Finding the share of In replaced by Al that sets the mean nearest-neighbour distance of In3AsP2 (Cm)

The target is a mean nearest-neighbour distance of 2.378 Å for In3AsP2 (Cm), with a tolerance of 0.007 Å. The share of In replaced by Al is varied, and each setting is calculated with PET-MAD-S 1.6+D3(BJ) in UPET. Only the values 0, 33.3, 50, 83.3 and 100 % can be sampled in the calculations.

The starting point is 0 %. It gives 2.558 Å. Run one used the outermost setting, and the value came out too high. The remaining settings are all on one side. The search moved to 50 %. This run gave 2.427 Å. From a straight line through the last two points, the target lies at about 69 %. The run at 83.3 % gives 2.393 Å. A straight line through the last two runs reaches the target at about 98 %. The nearest available setting is 100 %, which gives 2.376 Å. This result lies close enough to the target of 2.378 Å. The search stops after four runs.